Minimum direct gap of WBi2O6 (Aea2) as a function of strain along [001] under uniaxial stress

The question here is at which strain along [001] under uniaxial stress the minimum direct gap of WBi2O6 (Aea2) comes within 0.010 eV of 2.027 eV. I answered it with PBEsol calculations in Quantum ESPRESSO. Calculations are possible at -1.6, -0.8, 0, +0.8 and +1.6 % only, and at no other setting.

The first run, at 0 %, gives 1.960 eV. Too low, but from one run alone I could not tell which way to move. A second run at +1.6 % gives 2.083 eV. A straight line through the two latest runs points to about +0.87 %. The nearest available setting is +0.8 %, where I obtained 2.021 eV. That result lies close enough to the target of 2.027 eV, and the search stops after three runs.